Using VASP with PBE, we change the biaxial strain in the (0001) plane for HfMoN2 (P-6m2) until its density of states near the Fermi level lies within 0.010 states/eV per atom of 0.407 states/eV per atom. No setting other than -4.5, -3, -1.5 and 0 % can be run.

We start at 0 % and obtain 0.443 states/eV per atom. Since the first run, at an extreme setting, came out too high, the search can only move in one direction. −1.5 % is next and yields 0.385 states/eV per atom. The search ends without a match. −1.5 % and 0 % are adjacent settings whose results bracket 0.407 states/eV per atom, but neither is within the tolerance. Closest: −1.5 %, giving 0.385 states/eV per atom. A straight line between the two reaches the target near −0.9 %.